Adjusting the share of Hf replaced by Al to set the maximum zone-centre vibration frequency of HfB2 (P6/mmm)

At which share of Hf replaced by Al does the maximum zone-centre vibration frequency of HfB2 (P6/mmm) reach 978.3 cm⁻¹, within 5.0 cm⁻¹? We answer this with a series of PBEsol calculations in VASP 6.6.1. Only the settings 0, 25, 50, 75 and 100 % were available for the calculations, and any answer must be drawn from them.

We begin at 50 %, which yields 958.8 cm⁻¹. Since the value is too low and one point gives no direction, we try 75 % next, which yields 963.0 cm⁻¹. The last step went the right way but not far enough, so the next run is at 100 %, further on. It gives 975.8 cm⁻¹. The value is therefore acceptable, and the search concludes after three runs in total.